### Finding the pressure at which Na4Br3Cl (Pm-3m) reaches a given minimum direct gap

We want to find the pressure that brings the minimum direct gap of Na4Br3Cl (Pm-3m) to 4.369 eV, with a tolerance of 0.010 eV, using PBEsol calculations in Quantum ESPRESSO 7.5. Only the settings 0, 0.5, 1, 1.5 and 2 GPa are open to calculation, so the search proceeds over this list alone.

The first run, at 0 GPa, gives 4.247 eV. The value from the first run, made at an extreme setting, is too low. Because no setting lies further out on that side, the search must turn toward the others, and the next run, with 1 GPa, gives 4.373 eV. The result lies within the tolerance, and the search for 4.369 eV is complete after two runs. An interpolation between the runs places the exact value of 4.369 eV at about 0.968 GPa.